## Worked solution: matching the Young's modulus of Hf4ZnAl6Ag (C2/m) by choice of share of Al replaced by Ga

Question: for which share of Al replaced by Ga is the Young's modulus of Hf4ZnAl6Ag (C2/m) equal to 182 GPa, within 1 GPa? I settle it with calculations at the PET-OMAD-S level in UPET. Runs are only possible at 33.3, 66.7, 83.3 and 100 %.

The first run, at 100 %, gives 178 GPa.

Starting from the extreme setting gave a value that is too low, so I move inward to 66.7 %. The result is 186 GPa.

I draw a straight line through the last two results. It meets the target near 83 %, so I run at 83.3 %, the closest setting, and get 182 GPa.

The result lies within the tolerance, and I end the search.